The biaxial strain in the (100) plane at which WSi2 (I4/mmm) reaches a set minimum optical phonon frequency

The target is a minimum optical phonon frequency of 256.7 cm⁻¹ for WSi2 (I4/mmm), with a tolerance of 0.6 cm⁻¹. The setting varied is the biaxial strain in the (100) plane. Each run uses PBE in VASP 6.6.1. Calculations are available only at -2.25, -1.5, -0.75 and 0 %.

At 0 %, the first run gives 252.2 cm⁻¹. The first run used an extreme setting. Its value was too low. Only settings on one side remain. The next run uses -1.5 %. It gives 260.3 cm⁻¹.

A linear estimate from the last two runs puts the target near -0.83 %. The closest setting that can be used is -0.75 %. The run there gives 256.4 cm⁻¹. This value is close enough to the target. The search is complete.

The following table repeats the runs from the text. Their order matches the order in which they were made.

| strain (%) | min. optical phonon at Γ (cm⁻¹) |
|---|---|
| 0 | 252.2 |
| -1.5 | 260.3 |
| -0.75 | 256.4 |